Runs with LDA in CP2K 2026.2 are used to find the biaxial strain in the (001) plane at which SiGeSn (C2/m) reaches a density of 5.047 g/cm³. A deviation of up to 0.005 g/cm³ is accepted. We can run at -0.5, 0, +0.5 and +1 %. No other settings are possible.

First run: at +1 %, the value is 4.942 g/cm³. So far the result is too low. Since stretching a crystal usually lowers its density, the next run uses +0.5 %. The result is 4.976 g/cm³. The last two runs, joined by a straight line, hit the target near -0.54 %. The closest available setting is -0.5 %, which gives 5.044 g/cm³. The tolerance is met, so the search ends. It took three runs in total.